This search concerned the biaxial strain in the (0001) plane needed for InHg (R-3m) to reach a density of 10.666 g/cm³, within 0.020 g/cm³. The density was calculated with r2SCAN+SOC, using the unnamed plane-wave code. Runs were possible at -2.4, -1.2, 0, +1.2 and +2.4 % and at no intermediate or further settings.

At 0 %, the first run gave 10.379 g/cm³. The value so far was too low. Since stretching a crystal usually lowers its density, the next run used -2.4 %, which gave 10.675 g/cm³. That value was close enough to 10.666 g/cm³, and no further runs were made. In total the search took two runs. Interpolating between the runs, exactly 10.666 g/cm³ would have been reached at about -2.33 %.